### Finding a crystal with the wanted electron affinity among single layers

The goal is an electron affinity of 5.4 eV, within 0.1 eV, among 11 single layers. We calculate candidates one by one with LDA in GPAW. We relax the crystal structures with rVV10 before these calculations. For each candidate, we already know the band gap from previous calculations. The table collects these values.

| candidate | band gap (eV) |
|---|---|
| WMoTe4 | 1.01 |
| Al2Ge2Se5 | 0.18 |
| SnO | 2.48 |
| HfIn2Se3 | 0.43 |
| BN | 4.52 |
| GeSe | 1.19 |
| GeS | 1.63 |
| FeCl3 | 0.19 |
| Cr2SiGeSe6 | 0.78 |
| SnSb2Te4 | 0.60 |
| TiGaCl6 | 0.24 |

The choice of candidates follows earlier results for single layers, in which those with a larger band gap mostly show a smaller electron affinity.

1. We begin with GeSe and obtain an electron affinity of 3.8 eV.
2. This is too low, so we move to a crystal with a smaller band gap: Al2Ge2Se5, with 0.18 eV. It gives 5.4 eV.

That makes this crystal the one we want, and we stop here.